**Comparing crystals of space group I-4m2 against a target effective hole mass**

The question is which of 12 crystals of space group I-4m2 has an effective hole mass of 0.49 mₑ, within 0.09 mₑ. To answer it, the effective hole mass is calculated with r2SCAN in VASP, one candidate after the other. All geometries had been relaxed with PBEsol prior to the calculations reported here.

For each candidate, the band gap is already available from earlier calculations.

| candidate | band gap (eV) |
|---|---|
| ZrHfSi2S8 | 1.97 |
| MgZn2Se3 | 2.29 |
| Zn2HgTe3 | 0.93 |
| Zn5TeS4 | 1.60 |
| ZrHfSi2Se8 | 1.07 |
| AlGa2AsP2 | 1.75 |
| Al2GaSb3 | 1.06 |
| Al5Sb2P3 | 1.20 |
| ZrHf2SiO8 | 4.85 |
| Mg5TeS4 | 2.24 |
| YSc2InN4 | 1.16 |
| ZrHfSi2O8 | 5.40 |

The choice here is guided by earlier results for crystals of space group I-4m2: a larger band gap mostly comes with a larger effective hole mass.

For ZrHf2SiO8, the first candidate, the calculated effective hole mass is 2.82 mₑ. To bring the value down, the search moves to a smaller band gap. With 1.06 eV, Al2GaSb3 is chosen, and it gives 0.16 mₑ. A linear estimate based on the last two results points to a band gap of about 1.53 eV, and Zn5TeS4, the nearest remaining candidate at 1.60 eV, yields 0.47 mₑ. This crystal is the one that was looked for, and the search ends here.